## Selection of a crystal by Young's modulus from crystals of space group Pmn2_1

This search looked for a crystal among 13 crystals of space group Pmn2_1 whose Young's modulus came to 152.0 GPa within 5.0 GPa, calculating each candidate in turn with PBE in the unnamed plane-wave code. Earlier calculations had already given the volume per atom of every candidate. These values were as follows.

```
candidate  volume per atom (Å³)
YHO2                       11.8
LiAgH2                     10.7
NiRuSiSn                   16.0
CdHgS2                     26.4
Si2SnC                     18.2
MgAg2SiS4                  22.1
MgZnO2                     12.3
GaAlSb2                    30.1
InHO2                      10.4
TiNiGe2                    15.0
GaHO2                       8.2
MgCu2SiS4                  19.1
Li2MgSiS4                  20.5
```

Since earlier results for crystals of space group Pmn2_1 had mostly paired a larger volume per atom with a lower Young's modulus, this relation was used to pick the next candidate.

1. The first candidate, GaAlSb2, gave a Young's modulus of 72.7 GPa.
2. A result that low called for a smaller volume per atom. The next candidate, Li2MgSiS4, with a volume per atom of 20.5 Å³, gave 47.5 GPa.
3. Against the rule of thumb, the result for Li2MgSiS4 lay further from the target than before. The volume per atom thus did not account for everything, and the search proceeded. A result that low called for a smaller volume per atom. The next candidate, GaHO2, with a volume per atom of 8.2 Å³, gave 207.5 GPa.
4. The linear estimate from the last two results pointed to a volume per atom of about 12.5 Å³, and MgZnO2, whose volume per atom was 12.3 Å³, came closest of the remaining crystals. It gave 119.3 GPa.
5. A straight line through the last two results put the target at a volume per atom of about 10.8 Å³. Of the remaining candidates, LiAgH2 (10.7 Å³) came nearest and gave 56.9 GPa.
6. LiAgH2 did not follow the expected trend. Its result lay further from the target, showing that more than the volume per atom mattered, and the search continued from there. A result that low called for a smaller volume per atom. The next candidate, InHO2, with a volume per atom of 10.4 Å³, gave 152.4 GPa.

This crystal was the one sought, and no further candidates were examined.